The question here is at which biaxial strain in the (100) plane the volume per atom of Si3Ge3N8 (Cc) comes to 11.22 Å³, to within 0.01 Å³. Calculations with PBEsol in VASP are used to find it. Only the following settings can be computed: -1.5, -1, -0.5 and 0 %.

The first run, at 0 %, gives 11.45 Å³. The result is too high. Physics helps with the next choice here: stretching a crystal usually gives it more volume. Following this, we move to -1 %, which gives 11.30 Å³. Fitting a straight line to the last two points, we expect the target at roughly -1.53 %. The closest available choice, -1.5 %, yields 11.22 Å³. That lies close enough to the target of 11.22 Å³, and the search is complete after three runs.

The following table gathers every run discussed so far, listed in the order in which they were performed.

| strain (%) | volume per atom (Å³) |
|---|---|
| 0 | 11.45 |
| -1 | 11.30 |
| -1.5 | 11.22 |